For Rb3BrCl2 (P-6m2), the strain along [0001] under uniaxial stress giving a minimum direct gap of 4.19 eV, within 0.01 eV, was sought. The runs used PBE+D3(BJ) in CP2K. The crystal structures had been relaxed with PBE before these calculations. Runs were available for -2.4, -1.2, 0, +1.2 and +2.4 %, and only for these.

The run at 0 % came first and yielded 4.25 eV. Too high so far. The direction could not be told from one run, so a run at +2.4 % was added, which gave 4.13 eV. A straight line through the last two runs reached the target at about +1.2 %. The nearest available setting was +1.2 %, which gave 4.19 eV. Since this met the target within the tolerance, the search was complete after three runs.

The runs described above are listed below in the order in which they were carried out.

\begin{tabular}{lr}
\hline
strain (\%) & minimum direct gap (eV) \\
\hline
0 & 4.25 \\
2.4 & 4.13 \\
1.2 & 4.19 \\
\hline
\end{tabular}